Formation energy screening of crystals that contain gallium

We calculate the formation energy of 14 crystals that contain gallium one by one with SevenNet-0+D3(BJ) in SevenNet 0.13.0 until one lands within 0.0800 eV/atom of −0.6418 eV/atom. For each candidate, the mean nearest-neighbour distance is known from earlier calculations and appears in the following table.

| candidate | mean nearest-neighbour distance (Å) |
|---|---|
| GaInTeSe (P-6m2) | 2.636 |
| GaInSe2 (R3m) | 2.567 |
| Y3Ga2In3N8 (Cm) | 2.241 |
| GaTlBi2O6 (P-6m2) | 2.135 |
| GaIn3Se2S2 (Pm) | 2.499 |
| AlGa3In2N6 (P31m) | 1.956 |
| AlGa4N5 (R3m) | 1.934 |
| ScGa2BiO6 (R3) | 2.008 |
| NbGaO4 (C2/m) | 1.903 |
| GaInCu2O4 (Pmma) | 1.907 |
| Li2AlGaO4 (C222_1) | 1.822 |
| AlGa2InSbAs3 (R3m) | 2.513 |
| Ga3As2P (I-4m2) | 2.410 |
| YAlGaN3 (I4mm) | 1.986 |

Earlier results show a trend within crystals that contain gallium. A larger mean nearest-neighbour distance mostly comes with a higher formation energy, which points to the next candidate. The first candidate is AlGa2InSbAs3, with a formation energy of −0.2240 eV/atom. To bring the value down, we pick a crystal with a smaller mean nearest-neighbour distance, Ga3As2P at 2.410 Å. It gives −0.3430 eV/atom. A linear estimate places the target at about 2.151 Å in mean nearest-neighbour distance, so we run GaTlBi2O6, whose mean nearest-neighbour distance of 2.135 Å is nearest. The result is −1.2734 eV/atom. The linear estimate from the last two results points to a mean nearest-neighbour distance near 2.322 Å. We take Y3Ga2In3N8 (2.241 Å), the nearest of those left, and get −0.6826 eV/atom. That result matches the target within the tolerance, and this crystal is the one the search looks for.